This search looks for the pressure at which the width of the top valence band of PbSe (rock salt) comes to 3.03 eV, within 0.06 eV. Each run uses r2SCAN in the unnamed plane-wave code. Only the values -2, -1, 0 and 9 GPa can be sampled in the calculations.

The first run, at 0 GPa, gives 3.20 eV.

The result is above the target. A single run cannot show the direction, so the next run is at −2 GPa. It gives 2.90 eV.

A straight line through the last two runs reaches the target at about −1.1 GPa. The nearest available setting is −1 GPa, which gives 3.05 eV.

The result is within the tolerance, so the search stops. In total we made three runs.

All runs described above are listed below in the order they were made.

| pressure (GPa) | top valence band width (eV) |
|---|---|
| 0 | 3.20 |
| −2 | 2.90 |
| −1 | 3.05 |